## Which of the crystals of space group P4/mmm has the wanted Fermi velocity

Problem: which of 13 crystals of space group P4/mmm has a Fermi velocity of 6.9 ×10⁵ m/s, to within 0.2 ×10⁵ m/s? We calculate the Fermi velocity with PBEsol in GPAW, one candidate at a time. Previous calculations have already given the volume per atom of all candidates, summarised below.

```
candidate  volume per atom (Å³)
CrMoN2                     9.27
V2MnCo                    11.61
HfTiB2                    12.68
PtRu                      14.13
NbMoN2                    10.15
GaCuSe2                   17.88
CsK                       87.03
Hg2TeS                    24.02
InAuAs2                   20.28
TaNbW2                    16.49
VCu2Ge                    12.62
GaInSe2                   22.34
SrNiO2                    12.59
```

Among crystals of space group P4/mmm, a larger volume per atom has so far mostly gone with a higher Fermi velocity. This guides the choice of the next candidate.

Starting with GaCuSe2, we find a Fermi velocity of 7.6 ×10⁵ m/s. The value exceeds the target, so V2MnCo, with a smaller volume per atom of 11.61 Å³, comes next and gives 2.6 ×10⁵ m/s. Fitting a straight line to the last two results points to a volume per atom of about 17.00 Å³. The nearest candidate left is TaNbW2 with 16.49 Å³, and we find 7.0 ×10⁵ m/s. This crystal matches the target of 6.9 ×10⁵ m/s, and the search ends after three runs.